# Crystals that contain selenium: looking for a given extinction coefficient at 589 nm

Using r2SCAN in VASP 6.6.1, we calculate the extinction coefficient at 589 nm of candidates from a set of 9 crystals that contain selenium, one at a time, until one lies within 0.10 of 0.59. Here are the band gaps of the candidates, all from earlier calculations.

```
candidate,band gap (eV)
Li2AlGaSe4 (I-4),3.15
CdSnSe (Cmme),0.00
ZnPb3Se4 (Pm-3m),0.00
CuAgHgSiSe4 (I-4),0.16
Ga2TeSeS (Cc),2.24
Mg3ZnSe2S2 (Cmm2),3.01
AlGaTeSeS (Cc),2.27
AlCuSe2 (R3m),0.00
Al2TeSeS (Cc),3.03
```

Among crystals that contain selenium, a larger band gap mostly goes with a lower extinction coefficient at 589 nm, according to earlier results. That helps us decide which candidate to try.

The first candidate is Li2AlGaSe4, and its extinction coefficient at 589 nm comes out as 0.00. Too low. We pick AlGaTeSeS, whose band gap is smaller at 2.27 eV, and obtain 0.00. That is too low, so we move to a crystal with a smaller band gap: CuAgHgSiSe4, at 0.16 eV. It gives 0.90. To bring the result down, we choose Ga2TeSeS, whose band gap of 2.24 eV is larger. Its result is 0.00. The search stops here with no hit. Judging from the results and the selection rule, the band gap of the wanted crystal should lie between 0.16 eV and 2.24 eV, and no candidate left on the list has a band gap in that window. For reference, the nearest value came from CuAgHgSiSe4: 0.90.